We are looking among 12 crystals that contain barium for one with a mean nearest-neighbour distance of 2.7391 Å, to within 0.0300 Å. Each candidate is calculated separately with PBE in GPAW 26.7.0.

We have the mean atomic mass for all candidates in hand. Here it is.

\begin{tabular}{lrr}
\hline
candidate & structure & mean atomic mass (u) \\
\hline
BaSrZrSnO6 & F-43m & 53.09 \\
BaTiTe3 & P6\_3/mmc & 113.60 \\
BaRu2Bi2 & I4/mmm & 151.49 \\
BaAgBi & P6\_3/mmc & 151.39 \\
Ba2MgBr6 & P-3m1 & 86.49 \\
BaHf2SnO6 & Amm2 & 70.90 \\
Ba3Ta2CdO9 & P-3m1 & 68.69 \\
BaPd2As2 & C2/m & 100.00 \\
BaPSe3 & P2\_1/c & 81.04 \\
Ba4Zr2Hf2S11O & I4/mmm & 72.87 \\
BaSrCd4As4 & C2/m & 97.43 \\
Ba3ZrSnPbO9 & Amm2 & 64.87 \\
\hline
\end{tabular}

To pick candidates we lean on earlier results for crystals that contain barium: those with a higher mean atomic mass mostly have a larger mean nearest-neighbour distance.

First up is Ba3ZrSnPbO9, with a result of 2.2649 Å. Too low. The next candidate is BaPd2As2, with a higher mean atomic mass of 100.00 u, and it gives 2.7364 Å. With 2.7364 Å, BaPd2As2 meets the target of 2.7391 Å, so we stop here after two runs.